Adjustment of biaxial strain in the (001) plane to reach the required volume per atom of FeIrP (Amm2)

For FeIrP (Amm2), the biaxial strain in the (001) plane is varied until the volume per atom equals 12.58 Å³ within 0.01 Å³. Each run is a PBE calculation in VASP. The set of permitted settings is -3, -2, -1 and 0 %. Runs outside this set are not possible.

A first calculation at 0 % returns 12.83 Å³. Status: too high. Because stretching a crystal usually gives it more volume, the search moves to -1 %, which yields 12.73 Å³. The step was too small. Going further, to -2 %, gives 12.65 Å³. The last two runs, joined by a straight line, give an estimate of about -2.9 %. The next run is at -3 %, the nearest setting available, and gives 12.58 Å³. This is within tolerance of the target, and the search ends.